The task is to determine at which share of Ca replaced by Sr the lattice parameter c of CaMg2 (P6_3/mmc) comes to 10.4152 Å within 0.0200 Å. Each run is a MACE-MPA-0 calculation in MACE 0.3.16. Runs are available only at 0, 25, 50, 75 and 100 %, and no intermediate settings may be used.

Starting at 25 %, we find 10.2043 Å. This is too low, and a single run does not tell us which way to go, so we make a second run at 50 %. It gives 10.2772 Å. The straight line through the two latest runs meets the target at about 97 %. Taking the nearest available setting, 100 %, we find 10.4274 Å. That is close enough to 10.4152 Å to meet the tolerance, and the search is therefore finished.